# Search among crystals that contain arsenic for a given effective electron mass

Among 12 crystals that contain arsenic, a crystal with an effective electron mass of 0.216 mₑ ± 0.010 mₑ is sought. Candidates are calculated one by one with HSE06 in VASP. All structures had been relaxed with r2SCAN before these calculations.

Table: band gap of the candidates, from earlier calculations.

| candidate | band gap (eV) |
|---|---|
| CuSiAsS (R3m) | 1.05 |
| Al6SbAs3P2 (P3m1) | 1.13 |
| BaHfAs2O8 (P-3m1) | 5.78 |
| Al4Cu2AsPSe4 (C222) | 1.95 |
| B5SbAs4 (R3m) | 1.28 |
| Ga4BSb2As3 (R3m) | 0.42 |
| Al2InAsP2 (P3m1) | 2.07 |
| B3Sb2As (P3m1) | 1.30 |
| BSi2As (I-42d) | 0.66 |
| B3AsP2 (P3m1) | 1.79 |
| B5As4P (R3m) | 1.80 |
| GaIn2As2P (I-4m2) | 0.87 |

Trend for crystals that contain arsenic from earlier results: larger band gap, mostly larger effective electron mass. The search follows this trend. Starting with BaHfAs2O8 gives 0.477 mₑ. The result is too high. Al2InAsP2, with a smaller band gap of 2.07 eV, follows and gives 0.332 mₑ. This is too high, so a crystal with a smaller band gap is next: BSi2As, with a band gap of 0.66 eV. It gives 0.284 mₑ. Above target, so the next choice is Ga4BSb2As3, with a smaller band gap of 0.42 eV. It yields 0.075 mₑ. Search ended without a match. From the results obtained and the search rule, the wanted crystal should have a band gap between 0.42 eV and 0.66 eV. No untried candidate falls in this interval. Closest result: BSi2As, with 0.284 mₑ.